For FeNiSi2 (P2_1), the strain along [100] under uniaxial stress was sought at which the density equals 6.294 g/cm³, within 0.004 g/cm³. The answer was obtained from PBE calculations in VASP. No runs can be made at settings other than 0, +1, +2 and +3 %.

A value of 6.321 g/cm³ was obtained from the first run, at +2 %.

It is known that stretching a crystal usually lowers its density. With the current value too high, the search was therefore moved to +3 %, where 6.293 g/cm³ was found. The tolerance is met by this value, so the search was concluded.